Objective: find the biaxial strain in the (110) plane at which the mean nearest-neighbour distance of Ba2ZrHfO6 (P4/mmm) reaches 2.253 Å within 0.002 Å. Each run is a PET-MAD-S 1.6 calculation in UPET 0.3.1. Runs are available only at the following settings: -2.4, -1.6, -0.8 and 0 %.

Run 1, at 0 %: 2.264 Å.
Because stretching a crystal usually moves its atoms apart, and the value obtained so far is too high, the search moves to −1.6 %. This run gives 2.241 Å.
A straight line through the last two runs reaches the target at about −0.77 %. The nearest available setting is −0.8 %, which gives 2.253 Å.
The result agrees with the target of 2.253 Å within the tolerance. The search is complete after three runs.